Which biaxial strain in the (0001) plane sets the density of states near the Fermi level of Ir (hcp) to a given value

For Ir (hcp), I searched for the biaxial strain in the (0001) plane that gives a density of states near the Fermi level of 1.265 states/eV per atom within 0.009 states/eV per atom, using PBEsol in VASP. There are no runs outside -2, -1, 0, +1 and +2 %, so intermediate settings cannot be checked.

First run, at 0 %: 1.156 states/eV per atom. The value is below target. To find the direction, a second run at +1 % gives 1.207 states/eV per atom. Fitting a line through the last two results puts the target near +2.1 %. I ran the nearest setting, +2 %: 1.262 states/eV per atom. That is close enough to 1.265 states/eV per atom to be within the tolerance, so no further runs are needed.

Each run mentioned above is listed below, in the order it was performed.

```
strain (%)  DOS within 0.2 eV of the Fermi level (states/eV per atom)
0                                                               1.156
1                                                               1.207
2                                                               1.262
```